Adjusting the strain along [110] under uniaxial stress to reach a set density in SnO2 (Fd-3m)

The strain along [110] under uniaxial stress at which the density of SnO2 (Fd-3m) attains 5.65 g/cm³, within 0.01 g/cm³, was located by means of HSE06 calculations in VASP. Runs are available at -3.6, -2.4, -1.2 and 0 % and at no other settings.

The first run was performed at 0 % and gave 5.62 g/cm³.

The current result was too low, and given that stretching a crystal usually lowers its density, the appropriate next setting was -2.4 %. This run returned 5.70 g/cm³.

A straight line through the last two points reaches the target at about -0.9 %. The nearest available setting is -1.2 %, which gave 5.66 g/cm³.

The result is within the tolerance, and no further runs were needed. In total the search took three runs.

The table below lists all runs described above in the order in which they were carried out.

```
strain (%)	density (g/cm³)
0	5.62
-2.4	5.70
-1.2	5.66
```